The aim is to set the biaxial strain in the (0001) plane so that MnCoNi (P3m1) reaches a Fermi velocity of 2.307 ×10⁵ m/s, to within 0.020 ×10⁵ m/s. Calculations with LDA in FLEUR are used for this. The structures were relaxed beforehand with PBEsol. Calculations can be run at -3, 0, +1.5 and +3 %, and at no other setting.

A first calculation at 0 % gives 2.512 ×10⁵ m/s.

The value is above the target. To find out which way to move, we add a run at -3 %. This gives 2.683 ×10⁵ m/s.

Fit a straight line to the last two points. It meets the target at about +3.6 %. So the next run is at +3 %, the nearest setting, and gives 2.318 ×10⁵ m/s.

The target is met, so the search finishes.